For Al3GaO6 (Cm), which biaxial strain in the (010) plane gives a minimum optical phonon frequency of 149.18 cm⁻¹ within 0.30 cm⁻¹? Calculations with PET-OMAD-S in UPET 0.3.1 decide. Only the settings 0, +1.5, +3 and +4.5 % are available for calculation.

First run, at 0 %: 156.65 cm⁻¹. Since the first run already sat at an end of the range and came out too high, every remaining candidate lies on one side of it. Next: +1.5 %. Result: 149.35 cm⁻¹. The result lies within the tolerance around the target 149.18 cm⁻¹. The search stops after two runs.